### Searching crystals that contain titanium for a target maximum zone-centre phonon frequency without LO shift

Which of 11 crystals that contain titanium has a maximum zone-centre phonon frequency without LO shift of 216.7 cm⁻¹, within 20.0 cm⁻¹? We calculate the maximum zone-centre phonon frequency without LO shift for one candidate at a time, using CHGNet 0.3.0 in the chgnet package.

For each candidate, the mean atomic mass is known in advance. The values are listed here.

\begin{tabular}{lrr}
\hline
candidate & structure & mean atomic mass (u) \\
\hline
TiCo2 & cubic Laves & 55 \\
MgTi2NiO6 & R3 & 27 \\
Ti2InC & P6\_3/mmc & 56 \\
HfTiMo2O8 & P2/m & 46 \\
HfTiO4 & P-4m2 & 48 \\
TiTaO4 & I-4m2 & 49 \\
Sr2TiMnO6 & P4/mmm & 37 \\
TiSiC2 & P6\_3mc & 25 \\
TiSe2 & rutile & 69 \\
La2TiCdO6 & Fm-3m & 53 \\
TiCuO2 & R-3m & 36 \\
\hline
\end{tabular}

The choice was guided by earlier results for crystals that contain titanium. In that group, those with a higher mean atomic mass mostly have a lower maximum zone-centre phonon frequency without LO shift. Our first candidate is HfTiO4, with a calculated maximum zone-centre phonon frequency without LO shift of 635.3 cm⁻¹. That value is too high. We move to a higher mean atomic mass and take TiSe2, whose mean atomic mass is 69 u. The result is 218.2 cm⁻¹. The value is close enough to 216.7 cm⁻¹. This crystal is the answer.